Be3CdO4 (Pm): determination of the biaxial strain in the (001) plane that yields a specified band gap

Calculations with PBEsol in Quantum ESPRESSO were used to establish at which biaxial strain in the (001) plane the band gap of Be3CdO4 (Pm) comes to 1.80 eV, with a tolerance of 0.01 eV. No settings other than -1.5, 0, +1.5 and +3 % are accessible in the calculations.

An initial calculation at 0 % resulted in 1.72 eV. The value falls short of the target, and with a single point the direction of change is unknown. A second calculation at +3 % gave 1.86 eV.

A linear estimate from the last two results places the target near +1.7 %. The closest available setting is +1.5 %, which gave 1.80 eV. The target of 1.80 eV is thereby met within the tolerance, and the search was stopped.